For ScZnTlC2 (P-4m2), what pressure gives a volume per atom of 14.31 Å³ within 0.20 Å³? Calculations with RPBE, done in VASP, will tell us. The available settings are 0, 5, 10, 15 and 20 GPa. Any answer therefore has to be one of these values.

At 0 GPa, the starting point, the calculation yields 18.36 Å³. The result so far is too high. Since pressure lowers the volume per atom, the next setting should lie on the side that corrects this, so we ran 5 GPa, which gave 16.59 Å³. The last two runs define a straight line, and it meets the target at about 11.4 GPa. Since 10 GPa is the nearest setting we can use, we run there and find 15.63 Å³. A straight line through the last two runs reaches the target at about 16.9 GPa. The nearest available setting is 15 GPa, which gives 14.96 Å³. Assuming the result changes linearly through the last two runs, the target lies at about 19.9 GPa. Using the nearest possible setting, 20 GPa, we obtain 14.43 Å³. This meets the target within the tolerance, and the search stops here. All together, five runs were made.